# Search over pressure for a target volume per atom of Ta2MoO8 (Cmm2)

The question was at which pressure the volume per atom of Ta2MoO8 (Cmm2) reached 13.597 Å³, within 0.040 Å³. I answered it with calculations using optB88-vdW in CP2K. I was limited to runs at 0, 5, 10 and 15 GPa, so no intermediate settings were tried.

Starting at 0 GPa, I got 13.925 Å³. The result so far was too high, and pressure lowers the volume per atom. That pointed to 5 GPa as the next setting, which gave 13.590 Å³.

With that run inside the tolerance, the search was complete after two runs. By interpolation between the runs, the value of exactly 13.597 Å³ corresponded to roughly 4.90 GPa.